The search concerns which of 11 films that contain indium has a surface energy of 0.47 J/m² to within 0.02 J/m². Candidates are evaluated one by one using PBEsol in the unnamed plane-wave code. The following table lists the candidates together with their mean nearest-neighbour distance, taken from earlier calculations.

```
candidate	crystal structure	film	mean nearest-neighbour distance (Å)
In4Te3(10-11)	R-3m	11.1 Å	2.98
In2SbAs(11-20)	R3m	6.7 Å	2.70
Al2InAsP2(11-20)	P3m1	8.0 Å	2.39
Al2GaIn2As5(11-20)	R3m	8.3 Å	2.49
In3Sn(010)	Cm	11.0 Å	2.84
Sc6In2O(111)	Fm-3m	10.3 Å	2.40
In5Sb2P3(100)	I-4m2	8.7 Å	2.59
InCuO2(11-20)	P3m1	5.1 Å	1.99
Li2ScInO4(100)	I-4m2	4.2 Å	2.09
In3SbAsP(100)	Imm2	4.4 Å	2.58
In4As2PN(11-20)	R3m	6.1 Å	2.41
```

Among films that contain indium, a lower surface energy has mostly been found together with a larger mean nearest-neighbour distance in earlier work. The selection is guided accordingly.

1. For In3Sn(010), chosen as the starting candidate, the surface energy is found to be 0.33 J/m².
2. Since this result is too low, a crystal with a smaller mean nearest-neighbour distance is selected next: In2SbAs(11-20), with 2.70 Å, which gives 0.48 J/m².

This crystal is therefore the one sought, and the search was ended after two runs.